### Selecting a crystal with a target effective hole mass from crystals of three elements

We searched 12 crystals of three elements for a crystal whose effective hole mass equals 0.4 mₑ to within 0.1 mₑ, calculating one candidate at a time with PBE+D3(BJ) in CP2K 2026.2.

Earlier calculations had given the band gap of every candidate. These values are collected in the following table.

\begin{tabular}{lrr}
\hline
candidate & structure & band gap (eV) \\
\hline
Sn3Se2S4 & C2/m & 0.61 \\
Sn5Se2S8 & P3m1 & 0.65 \\
Na3SbO4 & I-43m & 2.07 \\
GeSnS4 & P2/m & 0.71 \\
CaMg2Bi2 & P-3m1 & 0.60 \\
Cs5RbI6 & P-3m1 & 3.90 \\
Al5AsP4 & Imm2 & 1.47 \\
SnTeO4 & Cmmm & 0.51 \\
B4PN3 & Pmm2 & 1.30 \\
SrSeS & Cc & 0.80 \\
Al3InN4 & P3m1 & 1.39 \\
CaMg2Cl6 & C2/m & 5.09 \\
\hline
\end{tabular}

The choice was guided by earlier results for crystals of three elements, in which a larger band gap mostly went with a larger effective hole mass.

1. For Cs5RbI6, the first crystal calculated, the result was 1.3 mₑ.
2. The result was too high, so a crystal with a smaller band gap was chosen next: Al5AsP4, with a band gap of 1.47 eV. It gave 0.4 mₑ.

With this result, the crystal that was looked for had been found.